To find which of 10 crystals of three elements comes within 0.1000 eV/atom of a formation energy of −1.4122 eV/atom, I ran LDA in SIESTA for one candidate at a time.

Previous calculations provide the mean nearest-neighbour distance for all candidates, as follows:

```
candidate     structure  mean nearest-neighbour distance (Å)
Zn3CdS4           P-43m                                2.341
ZrNbO4             R-3m                                2.138
MoPbSe4            P3m1                                2.730
InCuO2             R-3m                                1.896
TaNb3S8             R3m                                2.444
NbWO5              I4mm                                1.861
W2Te3Se            C2/m                                2.632
AlNiCu     half-Heusler                                2.355
ZrWO4            P4/mmm                                2.120
NaLi2Sb          P6_3mc                                2.811
```

In earlier results for crystals of three elements, the formation energy was mostly higher where the mean nearest-neighbour distance was larger. I took this as the guide for the search. The search begins with ZrWO4, whose formation energy is −2.9968 eV/atom. Too low. I moved to a larger mean nearest-neighbour distance with W2Te3Se (2.632 Å), which gives −0.1151 eV/atom. A straight line through the last two results puts the target at a mean nearest-neighbour distance of about 2.402 Å. Of those left, TaNb3S8 comes nearest (2.444 Å), and it gives −1.3493 eV/atom. This is the crystal I was looking for, so the search ends here.